Selecting from crystals that contain aluminium by maximum zone-centre phonon frequency without LO shift

There are 11 crystals that contain aluminium to choose from. The aim is a maximum zone-centre phonon frequency without LO shift of 247.8 cm⁻¹, within 20.0 cm⁻¹. Candidates are calculated one after the other with MACE-MPA-0 in MACE.

Earlier calculations give the bulk modulus for every candidate. The following table lists them.

```
candidate            bulk modulus (GPa)
Al3CoAg (P3m1)                      122
Al2Cu3Ag3 (R-3m)                    109
Al5GaAg6O12 (P-31m)                 155
ZrTaAlC (P-6m2)                     151
AlGa5Sb3As3 (P3m1)                   54
Y2Sc2AlInAs6 (P2/m)                  76
Al3NiPt4 (P3m1)                     173
Ta3AlC4 (Cmmm)                      320
AlGaInAs3 (Cm)                       62
AlGa2InO6 (P-3m1)                   175
Zn2AlNi3 (P4/mmm)                   142
```

For crystals that contain aluminium, earlier results indicate that the bulk modulus and the maximum zone-centre phonon frequency without LO shift tend to rise together. This informs which candidate to try.

1. First, Al3CoAg is calculated. Its maximum zone-centre phonon frequency without LO shift is 360.2 cm⁻¹.
2. This is too high. The next candidate should have a lower bulk modulus. We take Y2Sc2AlInAs6, with a bulk modulus of 76 GPa. It gives 216.9 cm⁻¹.
3. A straight line through the last two results puts the target at a bulk modulus of about 86 GPa. Of the remaining candidates, Al2Cu3Ag3 comes nearest, at 109 GPa. It gives 234.4 cm⁻¹.

With this result the target is met. The search ends here.